**NaLiMg2F6 (Amm2): pressure required for a target volume per atom**

The aim is the pressure that brings the volume per atom of NaLiMg2F6 (Amm2) to 9.18 Å³, within 0.08 Å³. Calculations with LDA in SIESTA 5.4.2 answer this. The accessible settings are limited to 0, 2.5, 5 and 10 GPa.

The calculation at 5 GPa comes first and gives 9.40 Å³. The value so far is too high. Since pressure lowers the volume per atom, the next setting is 10 GPa, which gives 8.99 Å³. No setting meets the tolerance. The target 9.18 Å³ lies between the results for the neighbouring settings 5 GPa and 10 GPa, and neither is close enough. The closest is 10 GPa, with 8.99 Å³. Linear interpolation reaches the target at about 7.7 GPa.